The aim is to find which of 13 crystals of space group Pm-3m has a transverse speed of sound of 3.028 km/s, within 0.100 km/s, calculating one candidate at a time with PBE in Quantum ESPRESSO. From earlier calculations, volume per atom is already known for each candidate:

<table>
<tr><th>candidate</th><th>volume per atom (Å³)</th></tr>
<tr><td>CdPb3F8</td><td>16.785</td></tr>
<tr><td>ScGa3N4</td><td>10.304</td></tr>
<tr><td>Sc3PbC</td><td>18.927</td></tr>
<tr><td>AlNi3C</td><td>10.732</td></tr>
<tr><td>La4PS3</td><td>25.990</td></tr>
<tr><td>Y3PbC</td><td>23.754</td></tr>
<tr><td>Li8SeO3</td><td>10.608</td></tr>
<tr><td>Li4HCl3</td><td>15.629</td></tr>
<tr><td>Na3LiH4</td><td>12.847</td></tr>
<tr><td>Pb4TeSe3</td><td>31.458</td></tr>
<tr><td>Sc3AlN4</td><td>10.872</td></tr>
<tr><td>Pb4Te3Se</td><td>34.092</td></tr>
<tr><td>CsLi3F4</td><td>17.172</td></tr>
</table>

Guiding the choice is a rule from earlier results for crystals of space group Pm-3m: as volume per atom rises, transverse speed of sound mostly falls.

Starting with La4PS3, the calculation gives 2.819 km/s.

The value lies below the target. A candidate with a smaller volume per atom is needed. Y3PbC, at 23.754 Å³, gives 2.959 km/s.

Here the result is within the tolerance around the target 3.028 km/s, so this is the crystal sought.